This entry records a search among 11 crystals of the CsCl type for a volume per atom of 12.24 Å³, within 0.20 Å³. I run PBEsol+D3 in GPAW 26.7.0 for one candidate at a time.

The mean atomic mass is already known for every candidate and is listed below.

| candidate | mean atomic mass (u) |
|---|---|
| MnRh | 78.92 |
| AlRu | 64.03 |
| TiNi | 53.28 |
| TlI | 165.64 |
| TiAl | 37.42 |
| InRh | 108.86 |
| RuSi | 64.58 |
| TiPd | 77.14 |
| TiRh | 75.39 |
| AlAu | 111.98 |
| AlNi | 42.84 |

The choice is guided by earlier results for crystals of the CsCl type, where a higher mean atomic mass has mostly come with a larger volume per atom.

1. Starting with InRh, I obtain a volume per atom of 15.92 Å³.
2. Too high, so I move to a lower mean atomic mass and pick MnRh (78.92 u). The result is 13.13 Å³.
3. The last two results define a straight line that reaches the target at a mean atomic mass of about 69.37 u. Of the candidates not yet calculated, RuSi (64.58 u) is closest, and its result is 12.14 Å³.

That matches the target of 12.24 Å³, so the search ends here after three runs.